Which of 11 crystals that contain vanadium has a formation energy of -0.807 eV/atom, within 0.040 eV/atom? To answer this, the formation energy was calculated one candidate at a time using PBE in VASP. The following table summarises the mean nearest-neighbour distance of each candidate as known from earlier calculations.

| candidate | structure | mean nearest-neighbour distance (Å) |
|---|---|---|
| ScVW | Imma | 2.8045 |
| VN | wurtzite | 1.8680 |
| TaNbVC2 | R3m | 2.1466 |
| VW2Si6 | C2/m | 2.5833 |
| SrV2C2 | P4mm | 2.1192 |
| Nb3V3Mn2 | R3m | 2.6031 |
| VAlCoCu | P4mm | 2.4973 |
| Hf2V | P-3m1 | 2.8019 |
| TaVTe8 | P422 | 2.8441 |
| VRe3P4 | Pmm2 | 2.4012 |
| VBiN2F2 | Cmmm | 2.0014 |

Earlier results for crystals that contain vanadium show that those with a larger mean nearest-neighbour distance mostly also have a higher formation energy, and this trend was used to guide the choice of candidates.

The first candidate is VAlCoCu, whose formation energy comes out as -0.214 eV/atom. Since the result is too high, I chose a crystal with a smaller mean nearest-neighbour distance next, namely VN (1.8680 Å), and it gives -0.815 eV/atom. Since this result lies within the tolerance, this crystal is the one being looked for, and the search was complete after two runs.